## How biaxial strain in the (0001) plane controls the volume per atom of PtRu5 (P-6m2)

We look for the biaxial strain in the (0001) plane that gives PtRu5 (P-6m2) a volume per atom of 13.73 Å³, to within 0.02 Å³. Each run is a PET-OMAD-S calculation in UPET. The choice of settings is fixed. Calculations can be done at -0.75, 0, +0.75 and +1.5 %, and at no other values.

We start at 0 %. The result is 13.59 Å³.

We know that stretching a crystal usually gives it more volume. The current value is too low. This points to +0.75 % as the next setting. The result is 13.72 Å³. That is close enough to 13.73 Å³. The search stops after two runs.